# Tuning the density of IrO2 (rutile) by biaxial strain in the (001) plane

The aim is the biaxial strain in the (001) plane that brings the density of IrO2 (rutile) to 12.10 g/cm³ within 0.04 g/cm³. The calculations use PBEsol in VASP. Calculations are available only at -2.4, -1.2, 0, +1.2 and +2.4 %.

At -1.2 %, the first calculation yields 11.89 g/cm³. It is known that stretching a crystal usually lowers its density. As the result was too low, the search moved to -2.4 % and obtained 12.09 g/cm³. The target of 12.10 g/cm³ is thus met within the tolerance, and the search stops here.